Here the question is which of 13 crystals that contain lanthanum reaches a mean nearest-neighbour distance of 2.753 Å within 0.030 Å, answered by calculating one candidate at a time with HSE06 in VASP.

Below, the candidates are listed together with their mean atomic mass, which is known beforehand.

```
candidate  structure  mean atomic mass (u)
LaAuS2          Pnnm                100.00
Ba2LaRuO6        P-1                 61.06
LaCuO2      P6_3/mmc                 58.61
LaAlSe3         R-3c                 80.56
LaAuO2          Pnnm                 91.97
LaY2Sc3O9         Cm                 39.71
La2MgGeO6        R-3                 47.07
LaMgNO        P4/mmm                 48.31
La2AlGaO6        R-3                 47.05
LiLaO2      P6_3/mmc                 44.46
LaAuTe2         Pnnm                147.77
LaY2Al3O9         Cm                 36.11
LaCuO2          R-3m                 58.61
```

The choice of candidates was guided by earlier results for crystals that contain lanthanum, in which those with a higher mean atomic mass mostly show a larger mean nearest-neighbour distance.

Calculation starts with LaAuO2, which gives 2.115 Å. Since the value falls short, a candidate with a higher mean atomic mass comes next. That is LaAuTe2 (147.77 u), which gives 2.765 Å. This matches 2.753 Å within the tolerance, and the search ends with this crystal.